**Searching crystals of space group P3m1 that contain sulfur for a given density**

Among 12 crystals of space group P3m1 that contain sulfur, the search looks for one with a density of 5.29 g/cm³ (within 0.09 g/cm³). Each candidate is calculated separately with PBE+D3(BJ) in GPAW.

The following table shows the mean atomic mass of all candidates, known in advance.

```json
[
  {"candidate": "Ga4Cu4Se5S3", "mean atomic mass (u)": 64},
  {"candidate": "NbVSe2S2", "mean atomic mass (u)": 61},
  {"candidate": "Nb4Te2Se3S3", "mean atomic mass (u)": 80},
  {"candidate": "WMoSeS3", "mean atomic mass (u)": 76},
  {"candidate": "Pt4Te2Se3S3", "mean atomic mass (u)": 114},
  {"candidate": "ZrHfSnS6", "mean atomic mass (u)": 65},
  {"candidate": "Hf2MoSnS8", "mean atomic mass (u)": 69},
  {"candidate": "V2Mo2SeS7", "mean atomic mass (u)": 50},
  {"candidate": "MoTeS", "mean atomic mass (u)": 85},
  {"candidate": "Ga4In4Se5S3", "mean atomic mass (u)": 77},
  {"candidate": "HfMoTeS3", "mean atomic mass (u)": 83},
  {"candidate": "WSnTeS3", "mean atomic mass (u)": 88}
]
```

For crystals of space group P3m1 that contain sulfur, the mean atomic mass and the density have mostly risen together in earlier results. Those with a higher mean atomic mass tend to have a higher density, and this guides the choice.

The search starts with V2Mo2SeS7, whose density turns out to be 4.80 g/cm³. The last result is too low, so a crystal with a higher mean atomic mass is next: NbVSe2S2, whose mean atomic mass is 61 u. It gives 5.34 g/cm³. With this result the search is complete. It took two runs in total.